Searching over biaxial strain in the (001) plane for a target mean nearest-neighbour distance in SrFeO2 (P4/mmm)

I looked for the biaxial strain in the (001) plane at which SrFeO2 (P4/mmm) has a mean nearest-neighbour distance of 2.140 Å, allowing 0.002 Å either way, and used WC in SIESTA 5.4.2 for every run. Runs can be done at 0, +0.8, +1.6 and +2.4 % and at no other setting.

The first run, at 0 %, gave 2.101 Å. At this point the result was too low. It is known that stretching a crystal usually moves its atoms apart, and that told me which side to search on. The next setting was +1.6 %, with a result of 2.127 Å.

A straight line through the last two runs reaches the target at about +2.40 %. The nearest setting available is +2.4 %, and it gave 2.139 Å. So +2.4 % is the setting I was looking for: it gives 2.139 Å. The search ended after three runs.